## Which pressure gives TiSi2 (Fddd) the wanted density

At which pressure does the density of TiSi2 (Fddd) reach 4.38 g/cm³, within 0.01 g/cm³? We answer this with PBEsol calculations in VASP 6.6.1. Our setup supports runs at 0, 4, 8 and 12 GPa only.

The search begins at 12 GPa, with a result of 4.47 g/cm³. The current result is too high, and pressure raises the density. The next run therefore uses 4 GPa and yields 4.28 g/cm³. A straight line through the two latest results meets the target near 8.2 GPa, so the next run uses 8 GPa and returns 4.38 g/cm³. The search ends at 8 GPa with 4.38 g/cm³, close enough to 4.38 g/cm³, after three runs.

The table below gives each run in turn, in the order in which it was made.

| pressure (GPa) | density (g/cm³) |
|---|---|
| 12 | 4.47 |
| 4 | 4.28 |
| 8 | 4.38 |